Task: determine the biaxial strain in the (001) plane for which the mean nearest-neighbour distance of Sr2ZnN2 (I4/mmm) equals 2.087 Å to within 0.001 Å, using PBEsol calculations in VASP. We may carry out runs at -1, 0, +1 and +2 % and at no intermediate or additional settings.

Run 1 at +1 %: 2.095 Å. Too high, but the direction cannot be judged from one point. A second run at +2 % gives 2.088 Å. This is within the tolerance of the target, so the search ends here.